Calculations with PBE in VASP are used to find the thickness of a film with (110) faces that gives WSi2 (I4/mmm) a density of states near the Fermi level of 0.513 states/eV per atom, with a tolerance of 0.008 states/eV per atom. Runs are available at 4.6, 6.9, 9.1 and 11.4 Å and at no intermediate or further settings.

A first run at 9.1 Å results in 0.531 states/eV per atom. The value is above the target, and the direction of change is not yet known, so a second run is done at 4.6 Å, giving 0.784 states/eV per atom. Since the last step was in the wrong direction, 11.4 Å on the other side is tried next. The result is 0.510 states/eV per atom. This is sufficiently close to the target of 0.513 states/eV per atom, so the search ends after three runs.